For CoRuSi4 (R-3m), we search for the pressure that yields a volume per atom of 13.403 Å³, allowing a deviation of 0.020 Å³. Each trial is a calculation with PBEsol in VASP. Runs can be made at 0, 1.5, 3 and 6 GPa, but not at values in between or beyond these.

At 0 GPa, the initial run gives a value of 13.613 Å³. The result up to this point is too high. It is known that pressure lowers the volume per atom, so the setting has to be shifted accordingly, and with 1.5 GPa the calculation gives 13.506 Å³.

Drawing a straight line through the two latest results, we expect the target near 2.9 GPa. We therefore run at 3 GPa, the closest setting available, and obtain 13.403 Å³. With this result inside the tolerance, the search stops, having taken three runs in total.